The question was which of 13 crystals that contain oxygen comes to a volume per atom of 12.847 Å³, within 0.200 Å³. I calculated the volume per atom one candidate at a time with WC in SIESTA 5.4.2.

The mean atomic mass, which did not need calculating, is given for each candidate in the table below.

```
candidate  structure  mean atomic mass (u)
MgMn4O8         R-3m                 28.62
NiO         P4_2/mmc                 37.35
Ba2ZrSnO6     P4/mmm                 58.06
LuScO3          C2/m                 53.58
HfO2        fluorite                 70.16
ZrSiO4      I4_1/amd                 30.55
ZrTiPb2O6       I4mm                 64.95
TaAlO4          Pbcn                 45.32
MgZnO2        P4/mmm                 30.42
Ba2LaVO6        C2/m                 56.05
HfSiO4         P-3m1                 45.10
SiGe2SnO8        P-1                 35.00
ScGaBi2O6         R3                 62.86
```

Among crystals that contain oxygen, a higher mean atomic mass has mostly gone with a larger volume per atom in earlier results, which helped decide which candidate to try.

The first candidate was NiO, with a volume per atom of 9.573 Å³.

Since the result was below the target, I moved to LuScO3, with a higher mean atomic mass of 53.58 u, and got 12.934 Å³.

That makes this crystal the one being looked for, and the search stops here.